### Adjusting biaxial strain in the (001) plane to reach a target density for Mg2In2CdSiO8 (Cm)

At which biaxial strain in the (001) plane does the density of Mg2In2CdSiO8 (Cm) come to 5.49 g/cm³ within 0.01 g/cm³? This was determined from a series of r2SCAN calculations performed with VASP. Runs are available at -1.6, -0.8, 0, +0.8 and +1.6 % and at no other settings.

The initial setting of -0.8 % results in 5.46 g/cm³. The current value is too low. As stretching a crystal usually lowers its density, the appropriate next setting is -1.6 %, and this yields 5.49 g/cm³. This lies within the tolerance, and the search ends here.